Searching among crystals that contain lead for a crystal with a target formation energy

This experiment searches 12 crystals that contain lead for a formation energy of -0.7843 eV/atom, allowing 0.1000 eV/atom either way. Each candidate is calculated separately with PBE, using VASP. The table below summarises the volume per atom for each candidate, taken from earlier calculations.

\begin{tabular}{lrr}
\hline
candidate & structure & volume per atom (Å³) \\
\hline
Mg2Pb3SeS4 & R3m & 23.90 \\
CaTi2PbO6 & P4mm & 13.41 \\
PbBIF4 & F-43m & 17.85 \\
GePbSe4 & Cmmm & 28.46 \\
Sc2PbB2Se7 & R32 & 34.62 \\
SiPb & zinc blende & 31.04 \\
Cs2HgPbBr6 & P4/mmm & 40.09 \\
MgAl2PbO6 & P4/mmm & 10.64 \\
LiPb & Fd-3m & 25.75 \\
Zn5PbSe3S3 & P3m1 & 24.06 \\
Zr2TiPb3O9 & Amm2 & 14.29 \\
SnPb3Se4 & Pm-3m & 29.55 \\
\hline
\end{tabular}

Earlier results for crystals that contain lead show that those with a larger volume per atom mostly have a higher formation energy. This guides the choice of the next candidate.

The first candidate is PbBIF4, with a formation energy of -2.1969 eV/atom.

Since the value is too low, the next crystal should have a larger volume per atom. The choice is SnPb3Se4, at 29.55 Å³, and it yields -0.5251 eV/atom.

Joining the last two results by a straight line gives a volume per atom of roughly 27.74 Å³ for the target. The nearest candidate left is GePbSe4 (28.46 Å³), and it gives 0.0965 eV/atom.

This runs against the rule of thumb: the result for GePbSe4 lies further from the target. The volume per atom is therefore not the only thing that matters, and the search proceeds. Because the last result exceeds the target, Mg2Pb3SeS4 is taken next for its smaller volume per atom of 23.90 Å³. Its result is -0.8247 eV/atom.

The result matches the target of -0.7843 eV/atom within the tolerance, and this crystal is the one sought. The search ends after four runs.